Calculations with PBE in Quantum ESPRESSO 7.5, carried out for one candidate at a time, are used to find which of 9 films that contain platinum has a minimum direct gap of 0.228 eV within 0.050 eV. Values of mean nearest-neighbour distance for the candidates, obtained in earlier calculations, are collected in the table below.

```
candidate          crystal structure    film  mean nearest-neighbour distance (Å)
PtTeSe(11-20)                  P-3m1   3.9 Å                                2.495
Na2PtO2(010)                    Immm   4.6 Å                                2.142
Pt3Ge2(100)                     Cmcm   3.5 Å                                2.402
TiPtSi(110)             half-Heusler  10.4 Å                                2.492
PdPtS2(100)                     P2/m   9.2 Å                                2.300
K2PtBr6(111)                   Fm-3m  12.2 Å                                2.735
K2PtCl6(111)                   Fm-3m  17.3 Å                                2.589
Zr2NiPtSn2(11-20)                R3m   4.4 Å                                2.552
Cs2PtI3Cl3(11-20)                R3m  16.1 Å                                2.764
```

The choice of candidates rests on a trend seen in earlier results for films that contain platinum, where a larger mean nearest-neighbour distance mostly comes with a larger minimum direct gap.

1. The first candidate is Zr2NiPtSn2(11-20), with a minimum direct gap of 0.310 eV.
2. This is too high, so a crystal with a smaller mean nearest-neighbour distance is taken next: PtTeSe(11-20), whose mean nearest-neighbour distance is 2.495 Å. It gives 0.575 eV.
3. For PtTeSe(11-20), the value departs from the target rather than approaching it. The mean nearest-neighbour distance thus accounts for only part of the variation, and further candidates are needed. As the result exceeds the target, the next candidate has a smaller mean nearest-neighbour distance. This is Pt3Ge2(100), at 2.402 Å, which gives 0.242 eV.

With its result inside the tolerance, this crystal is the one sought, and no further candidates are examined.